Task: pick out, from 11 crystals of two elements, one with a Young's modulus of 188.61 GPa (within 7.00 GPa). The Young's modulus comes from PET-OMat-S runs in UPET 0.3.1, one crystal per run. We start from known values. Earlier calculations give the mean nearest-neighbour distance listed here for each candidate.

```
candidate   structure  mean nearest-neighbour distance (Å)
Co2Ni5           Immm                                 2.46
Co3Ag            Pmmn                                 2.48
FeAg3      Cu3Au type                                 2.87
PtSn        NiAs type                                 2.76
La4Se3           R-3m                                 3.03
Si3Ge             R3m                                 2.38
SiSn11             Cm                                 2.80
AlRh             R-3m                                 2.59
BeNi        CsCl type                                 2.25
Ga4Ni3           C2/m                                 2.43
TaNb2            Fmmm                                 2.86
```

We use a rule from earlier results for crystals of two elements. A larger mean nearest-neighbour distance usually comes with a lower Young's modulus. This guides the choice. The first candidate is Co2Ni5. Its Young's modulus comes out at 247.26 GPa. Too high. The next candidate should have a larger mean nearest-neighbour distance. We take AlRh (2.59 Å), which gives 193.23 GPa. So this crystal is the one sought. We stop here.